To find a crystal among 12 crystals of space group R3 that contain oxygen whose band gap equals 3.847 eV within 0.200 eV, we calculated the band gap candidate by candidate using PBE in VASP.

Values of the formation energy for all candidates are available from earlier calculations and are listed below.

```
candidate       formation energy (eV/atom)
MgSi2GeO6                            −2.29
CoNi2TeO6                            −0.83
MnFeP2O6                             −1.56
Mg2TiGeO6                            −2.53
Lu3ScAl2Ga2O12                       −2.99
TiRu2BiO6                            −1.38
MgCdGe2O6                            −1.77
Na3Ta2AgSb2O12                       −1.95
Sc2Al3GaIn2O12                       −2.58
BaTiAlBO6                            −2.85
LuY3O6                               −3.59
KNaNb2O6                             −2.54
```

Among crystals of space group R3 that contain oxygen, earlier results indicate that a higher formation energy is mostly accompanied by a smaller band gap. This relation was used to select the next candidate.

For the first candidate, CoNi2TeO6, we obtain a band gap of 0.000 eV. As the value lies below the target, the search continued with KNaNb2O6, which has a lower formation energy of −2.54 eV/atom and gives 3.939 eV. This crystal is therefore the one sought, and the search ended after two runs.